This search runs through 9 crystals of three elements one by one. It stops at a Young's modulus of 107.50 GPa, within 10.00 GPa. All calculations use PET-OMat-S in UPET.

The mean nearest-neighbour distance of every candidate is known from earlier calculations. It is listed below.

| candidate | mean nearest-neighbour distance (Å) |
|---|---|
| Nb3CN2 (I4/mmm) | 2.17 |
| TaW4N5 (P-6m2) | 2.21 |
| CrPd3Pt (Cm) | 2.73 |
| AgGaS2 (P-4m2) | 2.39 |
| YInN2 (Cmmm) | 2.37 |
| LiInS2 (I-42d) | 2.47 |
| Al3Cu2Ir (P4/mmm) | 2.59 |
| GdYSb2 (R-3m) | 3.12 |
| V2FeAu (P4/mmm) | 2.46 |

Earlier results for crystals of three elements show a trend. Those with a larger mean nearest-neighbour distance mostly have a lower Young's modulus. This guides the choice.

AgGaS2 is calculated first. It gives 60.51 GPa.

The result falls short of the target. So the search moves to a smaller mean nearest-neighbour distance, picking TaW4N5 (2.21 Å). The result is 358.75 GPa.

Fitting a straight line to the last two points gives a mean nearest-neighbour distance of about 2.36 Å. YInN2, at 2.37 Å, is the nearest match left. It yields 212.14 GPa.

The search ends without a match. Based on the results so far and the rule that guided the search, the wanted crystal should have a mean nearest-neighbour distance between 2.37 Å and 2.39 Å. No untried candidate falls in that range. The closest result was that of AgGaS2, at 60.51 GPa.